At what biaxial strain in the (001) plane does GaCuSi (P4/nmm) get a volume per atom of 15.388 Å³, within 0.010 Å³? Calculations with PET-MAD-S 1.6 in UPET answer that. As for the grid, it covers -4.5, -3, -1.5 and 0 % and nothing in between, since no other settings could be run.

First try: -1.5 %, which gives 15.488 Å³. The value so far is too high. Since stretching a crystal usually gives it more volume, the next setting to try is -4.5 %, which gave 15.313 Å³.

Based on a straight line through the previous two runs, about -3.2 % should do it. Running at -3 %, the nearest option, gives 15.392 Å³. With that, the target is met within tolerance and no further runs are needed.